## Adjusting the biaxial strain in the (11-20) plane to set the density of Zn3CdHgS5 (R3m)

The question was at which biaxial strain in the (11-20) plane the density of Zn3CdHgS5 (R3m) would reach 4.908 g/cm³, within 0.005 g/cm³. Calculations with SevenNet-0 in SevenNet were used to answer it. No settings other than -2.25, -1.5, -0.75 and 0 % could be used for the runs.

The search began at -2.25 %, where the value came out at 5.014 g/cm³. Because stretching a crystal usually lowers its density, and the value up to this point was too high, -1.5 % was taken as the next setting. It yielded 4.979 g/cm³.

A linear estimate from the last two runs placed the target near +0.02 %. The run was made at the nearest available setting, 0 %, and gave 4.906 g/cm³. With this value inside the tolerance, the search was complete after three runs.

For reference, every run of this search is collected below in chronological order.

| strain (%) | density (g/cm³) |
|---|---|
| -2.25 | 5.014 |
| -1.5 | 4.979 |
| 0 | 4.906 |